### Adjusting the density of CoB (Pnma) by strain along [100] under uniaxial stress

Using PBEsol in GPAW, we look for the strain along [100] under uniaxial stress at which CoB (Pnma) reaches a density of 7.688 g/cm³, allowing a deviation of 0.005 g/cm³. Runs exist for -3.6, -2.4, -1.2 and 0 % and for no other settings, so the question has to be answered on this grid.

The first run, at 0 %, gives 7.651 g/cm³.

Our current result is too low. We know from physics that stretching a crystal usually lowers its density. This points to −2.4 % as the next setting, and the calculation gives 7.722 g/cm³.

A straight line through the last two runs reaches the target at about −1.3 %. The nearest setting available is −1.2 %, which gives 7.686 g/cm³.

This result is close enough to the target of 7.688 g/cm³, and the search stops after three runs.